Searching crystals of three elements for a chosen effective electron mass

An effective electron mass of 0.070 mₑ, within 0.010 mₑ, is wanted from one of 12 crystals of three elements. Calculations with BLYP in SIESTA 5.4.2 test the candidates one after another. All crystal structures had been relaxed with r2SCAN before these calculations. Earlier calculations give the minimum direct gap of each candidate:

| candidate | structure | minimum direct gap (eV) |
|---|---|---|
| Ca2SnO4 | Pbam | 2.94 |
| Ga3In2N5 | R3m | 0.35 |
| BaSr2Cl6 | P-6 | 4.75 |
| B2SbP | R3m | 1.65 |
| Ba2Bi2O5 | P2_1/c | 2.09 |
| HfPbO3 | cubic perovskite | 2.58 |
| SiGeO4 | P-3m1 | 3.71 |
| SiCO4 | P-3m1 | 1.88 |
| Al5GaN6 | P4/mmm | 3.25 |
| PbZrO3 | cubic perovskite | 2.54 |
| Al5InN6 | P4/mmm | 3.49 |
| SnSiO4 | P-3m1 | 1.61 |

Among crystals of three elements, those with a larger minimum direct gap mostly have a larger effective electron mass, according to earlier results. The search follows this.

First comes SiGeO4, with a result of 0.517 mₑ.

The value is too high. Next comes Ga3In2N5, whose minimum direct gap is smaller, at 0.35 eV. It gives 0.068 mₑ.

This is the crystal we looked for.